We want the strain along [0001] under uniaxial stress that brings the mean nearest-neighbour distance of Al2AsP (R3m) to 2.3850 Å, to within 0.0020 Å. Calculations with r2SCAN+D4 in VASP are used to find it. Only the settings -1.5, 0, +1.5 and +3 % can be used for runs.

The search begins with a run at +3 %, which gives 2.4061 Å. The next run uses +1.5 %. It was chosen because the value so far is too high and because stretching a crystal usually moves its atoms apart. The result is 2.3961 Å.

A linear estimate based on the last two runs points to about −0.2 %. At 0 %, the closest setting available, we obtain 2.3848 Å. Since this is close enough to 2.3850 Å, within the tolerance, no further runs are needed. The search took three runs in total.